### Finding a target density among crystals of three elements

Which of the 12 crystals of three elements reaches a density of 7.111 g/cm³, within 0.300 g/cm³? The candidates are calculated in turn with HSE06, using the unnamed plane-wave code. The table below lists the candidates together with their mean atomic mass, which is already known.

| candidate | mean atomic mass (u) |
|---|---|
| LaNbO4 (I4_1/a) | 49.3 |
| Al10WMo (P321) | 45.8 |
| NbAl5Pt2 (I4/mmm) | 77.2 |
| HC2N3 (Cmc2_1) | 11.2 |
| Ag2SiSe3 (Cmc2_1) | 80.1 |
| CsPbBr3 (Pnma) | 116.0 |
| Al3Ni2Ru (P-3m1) | 49.9 |
| Al3Ru3W2 (P-6m2) | 94.0 |
| Cd4SeS3 (Pmm2) | 78.1 |
| BaNi3O4 (Cmmm) | 47.2 |
| W4SiGe7 (Imm2) | 106.0 |
| AlSiP3 (Pnma) | 29.6 |

Among crystals of three elements, a higher mean atomic mass has mostly been found together with a higher density in earlier results. The search makes use of this.

Starting with Cd4SeS3, the density is found to be 4.928 g/cm³. The result falls short of the target. The next candidate therefore has a higher mean atomic mass: W4SiGe7 (106.0 u), which gives 11.938 g/cm³. A linear estimate from the last two results suggests a mean atomic mass of about 86.8 u. The closest remaining candidate is Ag2SiSe3, at 80.1 u, which yields 5.308 g/cm³. The last two results indicate, by a linear estimate, a mean atomic mass of roughly 87.1 u. Among those left, Al3Ru3W2 with 94.0 u is nearest, and its result is 10.942 g/cm³. The rule guiding the search and the values computed so far both point to a mean atomic mass from 80.1 u to 94.0 u. Every candidate not yet tried lies outside this interval. The search therefore ends after four runs, with Ag2SiSe3 closest at 5.308 g/cm³.